### The number of layers at which MoTe2 (P6_3/mmc) attains a prescribed ionisation energy

We determine the number of layers for which the ionisation energy of MoTe2 (P6_3/mmc) comes to 5.209 eV, within 0.008 eV, by a sequence of calculations with PBE0@PBE in GPAW 26.7.0. Before these calculations, the structures were relaxed with rev-vdW-DF2. At settings other than 1, 2, 3 and 4 layers, no runs could be done.

The search begins at 3 layers, where the result is 5.248 eV. As the value is too high and its dependence on the setting is not yet known, a second calculation is performed at 1 layer. It yields 5.362 eV. The last step went in the wrong direction. The next run is therefore at 4 layers, on the other side, and gives 5.205 eV. Since this value satisfies the tolerance, the search terminates after three runs.